Which biaxial strain in the (0001) plane gives YScAlN3 (P3m1) a volume per atom of 10.738 Å³, to within 0.030 Å³? This is determined by calculations with PBEsol in VASP. Calculations are limited to -3, -2, -1 and 0 %.

Starting at 0 % gives 11.246 Å³. The current value is too high. Since stretching a crystal usually gives it more volume, the next run uses −2 %, which gives 10.899 Å³. The last two results, joined by a straight line, reach the target at about −2.9 %. At −3 %, the nearest available setting, the result is 10.726 Å³. This is within the tolerance, and the search ends after three runs.

For reference, the runs described so far, in the order they were made:

```
strain (%),volume per atom (Å³)
0,11.246
-2,10.899
-3,10.726
```